At which biaxial strain in its plane does the electron affinity of Bi2Sb4Te9 (single layer) reach 4.083 eV, within 0.030 eV? HSE06@PBE calculations in GPAW are used to find out. Crystal structures were taken from earlier PBE relaxations. Runs are available only at -2, -1, 0, +1 and +2 %.

A first calculation at 0 % yields 4.230 eV. The value exceeds the target. With a single point the direction is unknown, so the next run is at +2 %, giving 4.544 eV. The last two results, joined by a straight line, point to about -0.9 %. We run the nearest available setting, -1 %, and obtain 4.067 eV. The value falls inside the tolerance, and the search ends here.